The electron affinity of MgO (rock salt) is to be brought to 2.52 eV (tolerance 0.02 eV) by varying the thickness of a film with (110) faces. Each run uses PBEsol in VASP. Runs can be set up at 4.5, 7.4, 10.4 and 13.4 Å. Intermediate settings are not possible.

Run 1, at 4.5 Å, gives 3.17 eV. The starting setting was the end of the available range, and its value was too high. The search can move in one direction only. Next: 10.4 Å, giving 2.58 eV. The step was in the right direction but fell short. At 13.4 Å the result is 2.52 eV. That meets the target 2.52 eV within tolerance. Search stopped after three runs.

Each of the runs above appears in the following table, earliest first.

<table>
<tr><th>thickness (Å)</th><th>electron affinity (eV)</th></tr>
<tr><td>4.5</td><td>3.17</td></tr>
<tr><td>10.4</td><td>2.58</td></tr>
<tr><td>13.4</td><td>2.52</td></tr>
</table>